The aim is to find the biaxial strain in the (110) plane at which the mean nearest-neighbour distance of AlP (zinc blende) reaches 2.3810 Å, within 0.0010 Å. Calculations with MACE-MPA-0 in MACE 0.3.16 answer this. The set of possible settings was limited to -0.8, 0, +0.8 and +1.6 %.

We begin at +1.6 %. The result is 2.3860 Å. The result so far is too high. It is known that stretching a crystal usually moves its atoms apart. The next run therefore uses +0.8 %. It gives 2.3814 Å. The result falls within the tolerance. In total, the search took two runs.